Worked exercise: searching crystals of three elements for a given maximum zone-centre phonon frequency without LO shift

Problem: which of 11 crystals of three elements has a maximum zone-centre phonon frequency without LO shift of 716.80 cm⁻¹, within 100.00 cm⁻¹? We calculate the maximum zone-centre phonon frequency without LO shift one candidate at a time, with HSE06+D3(BJ) in the unnamed code. For all candidates, the mean atomic mass is known in advance. The values are as follows.

```
candidate,mean atomic mass (u)
SiGeO4 (I4_1/a),27.45
TeH3C4 (P2_1/c),22.33
ZrTiS6 (Pm),41.43
CdH6C2 (P2_1/c),15.83
C4S3Br4 (P-1),42.17
H3SeC4 (P2_1/c),16.25
H10C15O2 (P-1),8.23
GaInO3 (Cmc2_1),46.51
C4S3F4 (P-1),20.02
C8NCl4 (P-1),19.38
H9C14I (Pnma),12.67
```

Earlier results for crystals of three elements show a trend. Those with a higher mean atomic mass mostly have a lower maximum zone-centre phonon frequency without LO shift. We use this to guide the choice. The search begins with TeH3C4, which gives 3241.56 cm⁻¹. The result exceeds the target. The next candidate should have a higher mean atomic mass. We take GaInO3, whose mean atomic mass is 46.51 u, and obtain 742.46 cm⁻¹. The value matches the target within the tolerance. This crystal is the one sought, found after two runs.